Crystals that contain tin with a chosen maximum zone-centre phonon frequency without LO shift

Using the unnamed code with r2SCAN+D3(BJ)-ATM, the maximum zone-centre phonon frequency without LO shift is calculated for one of 15 crystals that contain tin after another, until one comes within 30.00 cm⁻¹ of 1123.68 cm⁻¹. For each candidate, the mean nearest-neighbour distance is known from earlier calculations:

```
candidate	structure	mean nearest-neighbour distance (Å)
Sr2HfSnO6	Fm-3m	2.204
SnO2	Pbcn	2.031
HfSnO4	F-43m	1.925
SnO2	I-42d	1.943
SnO2	P4_2/mnm	2.054
ZrSn3S8	R-3m	2.572
SiGeSn2O8	I-4m2	1.749
SnSiO4	F-43m	1.656
SnO	P4/nmm	2.218
Al2Sn	antifluorite	2.862
SnS2	CdI2 type	2.571
Si3SnO8	Immm	1.795
Hf2SiSnO8	I-4m2	1.831
MgCdSn2P4	I-4	2.522
Zn2SiSnO6	R3	1.858
```

Among crystals that contain tin, a larger mean nearest-neighbour distance has mostly gone with a lower maximum zone-centre phonon frequency without LO shift in earlier results. That is a useful guide for picking the next candidate. First up is Hf2SiSnO8, with a result of 958.59 cm⁻¹. Too low. Moving to a smaller mean nearest-neighbour distance, the next choice is SnSiO4 (1.656 Å), which yields 1113.37 cm⁻¹. That is close enough to 1123.68 cm⁻¹, which makes this the crystal the search was after.